Question: which of the 12 crystals that contain cadmium has an effective electron mass of 0.418 mₑ, within 0.010 mₑ? The effective electron mass is calculated with PBE+D3 in SIESTA, one candidate at a time. The table lists the band gap of each candidate as obtained in earlier calculations.

| candidate | band gap (eV) |
|---|---|
| Zn3Cd5Te8 (Cm) | 0.86 |
| Sr5CdO6 (Pmmm) | 2.22 |
| MgZn2CdSi2O8 (C2/m) | 2.15 |
| CdSnO3 (Pnma) | 0.56 |
| Cs2CdSnBr5Cl (Amm2) | 0.66 |
| Ba2Sr3CdO6 (Pmm2) | 1.79 |
| MgCd5Se4S2 (P3m1) | 1.02 |
| Mg2CdHg3Te6 (C2) | 0.71 |
| Cd2Bi2BrClO4 (Pm) | 2.78 |
| MgZnCd2Se4 (P222_1) | 1.31 |
| Mg2Cd3HgTe6 (C2) | 1.11 |
| MgZn2CdO4 (I4/mmm) | 0.37 |

Earlier results for crystals that contain cadmium show that those with a larger band gap mostly have a larger effective electron mass. This guides the choice among the candidates.

Starting with Mg2CdHg3Te6, the effective electron mass comes out as 0.065 mₑ. Too low, so a crystal with a larger band gap is next: Sr5CdO6, with band gap 2.22 eV. It gives 0.411 mₑ. The result matches the target 0.418 mₑ, so this is the crystal looked for. The search stops after two runs.